A target formation energy among crystals of four elements

Among 10 crystals of four elements, we search for one with a formation energy of −0.85 eV/atom within 0.03 eV/atom. Candidates are computed one by one using PBEsol in VASP 6.6.1.

Known values of mean atomic mass for all candidates are given in the following table.

| candidate | structure | mean atomic mass (u) |
|---|---|---|
| ZrSi4GeN8 | F-43m | 28 |
| Ti2PdRuGe4 | Pm | 74 |
| Cd2Pb3SeS4 | R3m | 105 |
| Ti3TaSi4Ge4 | C2 | 61 |
| InCuAgPd | F-43m | 98 |
| Mg2Sn2SeS3 | Pm | 58 |
| AlGa4AsP4 | R3m | 50 |
| Ni3Pt3Si2Ge | Pm | 99 |
| Zr2TaGeO8 | P-4m2 | 47 |
| Al2Ga5InSb8 | Cm | 93 |

Guided by earlier results for crystals of four elements, in which a higher mean atomic mass mostly accompanies a higher formation energy, the search picks candidates accordingly.

The first candidate, Ni3Pt3Si2Ge, gives a formation energy of −0.57 eV/atom. Next is Al2Ga5InSb8, whose mean atomic mass of 93 u is lower. Its result is −0.09 eV/atom. This departure for Al2Ga5InSb8 shows that mean atomic mass does not fully determine the outcome. We continue with the remaining candidates. Since the value is too high, Ti3TaSi4Ge4 is tried next, having a lower mean atomic mass of 61 u. It yields −0.55 eV/atom. Linear estimation from the latest pair suggests a mean atomic mass near 40 u, so Zr2TaGeO8 (47 u) is next, yielding −2.75 eV/atom. A straight line through the last two results puts the target at a mean atomic mass of about 59 u. Closest among those left is Mg2Sn2SeS3 (58 u), which gives −0.87 eV/atom. With this, the crystal sought is found after five runs.